### Finding the share of Co replaced by Pd that gives Fe3Co4 (I4mm) its desired lattice parameter c

Calculations with PBEsol, performed in VASP 6.6.1, are used to locate the share of Co replaced by Pd at which Fe3Co4 (I4mm) has a lattice parameter c of 20.291 Å, within 0.070 Å. Within this study, a crystal can be computed at 0, 5, 12.5 and 25 % only.

A first calculation at 0 % yields 19.670 Å. With the extreme setting of the first run giving too low a result, every remaining candidate lay on a single side of it. Of these, 12.5 % was tried next, and the calculation returned 20.319 Å. With this result inside the tolerance, the search is complete after two runs.